Crystals of four elements: search for a prescribed elastic constant C33

Calculations with HISS in the unnamed code are carried out on 14 crystals of four elements, one at a time, to find one with an elastic constant C33 of 292.1 GPa, within 10.0 GPa.

For all candidates, the volume per atom has already been calculated. The values are collected below.

| candidate | volume per atom (Å³) |
|---|---|
| Mg2AlAgSe4 (I-42m) | 25.37 |
| SiGeSn2O8 (I-4m2) | 10.71 |
| MgCu2SiSe4 (I-42m) | 22.03 |
| MgAg2SiSe4 (I-42m) | 25.13 |
| Ti2SiGeO8 (I-4m2) | 9.83 |
| NaZn2AlTe4 (I-42m) | 31.05 |
| HfTa2SiC4 (P3m1) | 13.36 |
| Ca6SiGeO2 (P4/mmm) | 20.78 |
| Sr2NiCuSb2 (P-6m2) | 25.72 |
| Zn2AlAuTe4 (I-42m) | 29.05 |
| Sr2NiCuAs2 (P-6m2) | 21.86 |
| Mg2GaAgTe4 (I-42m) | 32.02 |
| Sr2NiCuP2 (P-6m2) | 20.18 |
| ZrTa2SiC4 (P3m1) | 13.45 |

Earlier results for crystals of four elements show that those with a larger volume per atom mostly have a lower elastic constant C33. This relation is used to guide the choice of candidates.

The first candidate is Ca6SiGeO2, whose elastic constant C33 comes out as 143.5 GPa. This is too low, so a crystal with a smaller volume per atom is chosen next: HfTa2SiC4, with a volume per atom of 13.36 Å³. It gives 291.1 GPa. The value agrees with the target of 292.1 GPa within the tolerance, so this crystal is the one being looked for.